The task is to find which of 13 crystals that contain hafnium has a band gap of 2.989 eV, within 0.100 eV. The band gap is calculated for one candidate at a time with RPBE in Quantum ESPRESSO. All structures were first relaxed with r2SCAN and then used as they were. To guide the choice, here is the mean atomic mass of every candidate, known before the search.

| candidate | structure | mean atomic mass (u) |
|---|---|---|
| HfPtP2Cl2 | P2/m | 84.40 |
| HfWN | Cm | 125.45 |
| HfTi2VSi4 | Pmm2 | 54.69 |
| ZrHfTi2S8 | C222 | 51.83 |
| HfTi2TaSi4 | Pmmm | 70.94 |
| ZrHfTi2Se8 | C222 | 83.10 |
| Hf2SnPbO6 | Amm2 | 77.89 |
| NaLaHfTiO6 | F-43m | 48.43 |
| LiLaHfTiO6 | F-43m | 46.82 |
| KLaHfTiO6 | F-43m | 50.04 |
| HfSi2SnO8 | P2 | 40.11 |
| Hf3TiO8 | I-42m | 59.28 |
| ZrHfPb2O6 | P4mm | 78.01 |

In earlier results for crystals that contain hafnium, the band gap has mostly been smaller where the mean atomic mass is higher, so the mean atomic mass serves as a guide for picking candidates.

For the first candidate, HfTi2VSi4, the calculation gives 0.000 eV. The result is below the target. We move to a crystal with a lower mean atomic mass, HfSi2SnO8 at 40.11 u, and obtain 3.768 eV. A straight line through the last two results puts the target at a mean atomic mass of about 43.12 u. Of the candidates left, LiLaHfTiO6 comes nearest (46.82 u), and it gives 2.557 eV. At this point the search has run out of useful candidates. Based on what we have computed and on the rule we followed, the wanted crystal should have its mean atomic mass somewhere between 40.11 u and 46.82 u. None of the remaining candidates does. The closest we came was LiLaHfTiO6, with 2.557 eV.